We want the strain along [0001] under uniaxial stress at which AlGa2N3 (P3m1) has an electronic permittivity of 5.402, to within 0.004. The runs below use PBEsol in VASP. Keep in mind that the calculations are available at 0, +0.8, +1.6 and +2.4 % and at no other settings.

The first run, at +0.8 %, gives 5.427.

Since the value is too high and one run says nothing about direction, we add a run at 0 %, which yields 5.403. This falls inside the tolerance, so no further runs are needed. In total the search took two runs.